Identifying a crystal with a specified band gap among crystals that contain aluminium

The aim was to find which of 8 crystals that contain aluminium has a band gap of 5.918 eV, within 0.100 eV. Candidates were calculated one after another using TASK in GPAW 26.7.0. The geometries come from an earlier relaxation with r2SCAN.

The following table lists the mean atomic mass, which is known for every candidate.

<table>
<tr><th>candidate</th><th>structure</th><th>mean atomic mass (u)</th></tr>
<tr><td>LaYAl2O6</td><td>P4/mmm</td><td>38</td></tr>
<tr><td>AlAs</td><td>wurtzite</td><td>51</td></tr>
<tr><td>AlP</td><td>wurtzite</td><td>29</td></tr>
<tr><td>Al3InP4</td><td>Amm2</td><td>40</td></tr>
<tr><td>AlN</td><td>wurtzite</td><td>20</td></tr>
<tr><td>AlAs</td><td>zinc blende</td><td>51</td></tr>
<tr><td>AlInSbP</td><td>Pmm2</td><td>74</td></tr>
<tr><td>SrAl2As2</td><td>P6_3/mmc</td><td>58</td></tr>
</table>

Earlier results for crystals that contain aluminium show that those with a higher mean atomic mass mostly have a smaller band gap. This trend guides the choice of candidates.

For the first candidate, Al3InP4, the band gap came out as 2.293 eV. The last result fell short of the target. We therefore moved to a lower mean atomic mass and calculated AlN (20 u), obtaining 5.873 eV. It is therefore the crystal that was looked for. The search required two runs.